# Search over biaxial strain in the (0001) plane for a target minimum direct gap in K3Nb3B2O12 (P31m)

Which biaxial strain in the (0001) plane gives K3Nb3B2O12 (P31m) a minimum direct gap of 4.916 eV, within 0.020 eV? Runs with PBE0@PBE in GPAW are used to find it. The input structures had been relaxed with PBEsol. Runs are available only at 0, +0.8, +1.6 and +2.4 %.

The first run, at +2.4 %, gives 4.652 eV.

The starting setting was the most extreme one available. Its value fell short of the target. Settings on the far side do not exist, so the search moved the other way. With +0.8 %, the value is 4.909 eV.

The target of 4.916 eV is reached within the tolerance. The search ends here after two runs.